Searching among crystals that contain iodine for a wanted elastic constant C13

The goal is to find which of 13 crystals that contain iodine has an elastic constant C13 of 95 GPa, within 1 GPa. The elastic constant C13 is calculated with SevenNet-l3i5 in SevenNet 0.13.0, one candidate at a time. Earlier calculations provide the volume per atom of all candidates. These values are listed below.

```
candidate   structure  volume per atom (Å³)
RbAgI2          P-3m1                  40.0
Cs2GeSnI6        P4/m                  46.1
SrHfI2          P-3m1                  29.5
Mg4AsI5         P-62m                  35.9
KTlI2           P-3m1                  45.6
K2Na2I2O       I4/mmm                  32.4
CuI          wurtzite                  27.9
Cs2RbI3        I4/mmm                  57.9
BaSrIN            R3m                  30.3
ScCu2IN2        I-4m2                  14.6
Cs2HfI3Br3        R3m                  43.8
Mg2PI             R3m                  29.9
LiCuI2         P4/mmm                  25.1
```

Among crystals that contain iodine, a larger volume per atom mostly goes with a lower elastic constant C13. This is known from earlier results. It helps us choose the next candidate. I started with KTlI2. The calculation gives 12 GPa. This is too low. The next choice is LiCuI2, which has a smaller volume per atom of 25.1 Å³. Its result is 29 GPa. The last result is below the target. So I looked for a smaller volume per atom. ScCu2IN2 has a volume per atom of 14.6 Å³ and gives 95 GPa. The result lies within the tolerance. This crystal is the answer, found after three runs.